Which of 11 crystals that contain scandium has an effective hole mass of 0.68 mₑ, within 0.02 mₑ? The effective hole mass is calculated with PBE+D3(BJ) in VASP 6.6.1 for one candidate at a time.

The table below lists the minimum direct gap of every candidate, taken from earlier calculations.

```
candidate,structure,minimum direct gap (eV)
Sc2Sb2Te3Se3,Cm,0.9
LuScCl6,R3,4.1
ScBiSb2Te6,Pm,0.5
Sc3BiTe5Se,Cm,0.5
LuScI2O2,P4mm,2.8
Sc2Se3,R-3m,1.7
ScBi2SbS6,R3m,0.8
ScBi2SbTe4Se2,Pm,0.7
ScNbP2I2,Pm,0.8
Sc2H3Br3,R32,2.1
Sc3InSe3S3,R3m,1.7
```

The choice of candidates is guided by earlier results for crystals that contain scandium, in which a larger minimum direct gap mostly coincides with a larger effective hole mass.

The search starts with LuScCl6, whose effective hole mass comes out as 1.44 mₑ. Because the result is too high, Sc2Se3 is calculated next. Its minimum direct gap of 1.7 eV is smaller, and it yields 0.68 mₑ. This crystal matches the target 0.68 mₑ, so the search stops here after two runs.